Which biaxial strain in the (001) plane gives GeO2 (P4_2/mnm) a minimum direct gap of 0.508 eV, to within 0.010 eV? PBE runs in SIESTA 5.4.2 settle this. Only the settings -1.6, -0.8, 0, +0.8 and +1.6 % are available for runs.

Starting at −1.6 %, the result is 0.695 eV.

An extreme setting was tried first, and its value is too high. The search therefore moves to the remaining side, starting with −0.8 %, which yields 0.628 eV.

A linear estimate from the last two runs gives about +0.63 %. The next run uses the nearest setting, +0.8 %, and gives 0.510 eV.

The result is close enough to 0.508 eV, and the search is complete after three runs.